This section describes how I searched for the pressure at which the Fermi velocity of TaNbCN (P3m1) equals 4.65 ×10⁵ m/s within 0.01 ×10⁵ m/s, with calculations at the WC level in FLEUR. The structures used here are those obtained from an earlier relaxation with PBEsol. Only 0, 2.5, 5 and 7.5 GPa can be used as settings.

The first run, at 0 GPa, gives 4.62 ×10⁵ m/s. The value from the first run, taken at an end of the range, was too low. The settings left to try all lie on the same side of it. Of these, 2.5 GPa is next, with a result of 4.65 ×10⁵ m/s. This is within the tolerance of the target, so I stopped the search here.